Screening crystals of space group C2 for a given formation energy

The question is which of 10 crystals of space group C2 has a formation energy within 0.0400 eV/atom of -1.2871 eV/atom. Calculations with PET-OMat-S+D3(BJ) in UPET are made for one candidate after another.

The mean nearest-neighbour distance of each candidate is known from earlier calculations. The following table lists these values.

| candidate | mean nearest-neighbour distance (Å) |
|---|---|
| ZnIn4CdSe8 | 2.5694 |
| Li3AlGa2S6 | 2.3238 |
| Te5Se | 2.7945 |
| Al3GaIn2Sb6 | 2.6881 |
| Zn6TeS5 | 2.3534 |
| ZnAl4CdSe8 | 2.4245 |
| Li4SiCS6 | 2.0554 |
| ZnGa4CdSe8 | 2.4497 |
| Zr3Si3N8 | 1.8016 |
| Al3GaAg4Te4Se4 | 2.5279 |

Earlier results for crystals of space group C2 show that those with a larger mean nearest-neighbour distance mostly have a higher formation energy. This guides the choice of candidates. Li3AlGa2S6 is calculated first. The result is -1.0204 eV/atom. Since the result is too high, Li4SiCS6 is chosen next for its smaller mean nearest-neighbour distance of 2.0554 Å. It yields -0.8155 eV/atom. The rule of thumb fails for Li4SiCS6, whose result moved away from the target. The mean nearest-neighbour distance does not determine everything. Since the result is too high, Zr3Si3N8 is chosen next for its smaller mean nearest-neighbour distance of 1.8016 Å. It yields -1.2996 eV/atom. This value is within the tolerance. The search thus ends after three runs with this crystal.